**Finding the biaxial strain in the (0001) plane that gives Cd2SeS (P-6m2) a target minimum optical phonon frequency**

We want to find the biaxial strain in the (0001) plane at which Cd2SeS (P-6m2) has a minimum optical phonon frequency of 48 cm⁻¹, to within 1 cm⁻¹, using r2SCAN in VASP. Runs are only possible at the following settings: -1.2, 0, +1.2 and +2.4 %.

At 0 %, the first calculation yields 57 cm⁻¹.

The value is too high, and one run cannot show which direction helps, so we add a run at +2.4 %, giving 48 cm⁻¹.

This lies within the tolerance of the target, so the search ends here, after two runs.